**Searching crystals that contain sulfur for a chosen band gap**

Among 9 crystals that contain sulfur, we looked for a crystal whose band gap came to 1.54 eV, to within 0.06 eV, running r2SCAN+D3(BJ) in GPAW for one candidate at a time. We did not relax the structures in these runs. That had been done beforehand with PBE+D3(BJ).

The table below gave the mean atomic mass of each candidate, known before the search started.

| candidate | structure | mean atomic mass (u) |
|---|---|---|
| Ga2SeS | P6_3mc | 63 |
| Al2SeS | P6_3mc | 41 |
| ZnGa2S4 | P-42m | 48 |
| GePbCS | P3m1 | 81 |
| Cu2BiSbS4 | P2_1/m | 73 |
| GaAgSeS | R3m | 72 |
| In8Te3Se3S2 | Pm | 100 |
| AuSbS2 | P4mm | 96 |
| Ga8Te3Se3S2 | Pm | 78 |

Among crystals that contain sulfur, earlier results showed a higher mean atomic mass mostly going with a smaller band gap, and that guided which candidate we picked.

1. Our first calculation was for GaAgSeS and gave a band gap of 0.00 eV.
2. With the result below the target, we chose Al2SeS, which had a lower mean atomic mass at 41 u, and got 1.53 eV.

That result met the target, and we were done after two runs.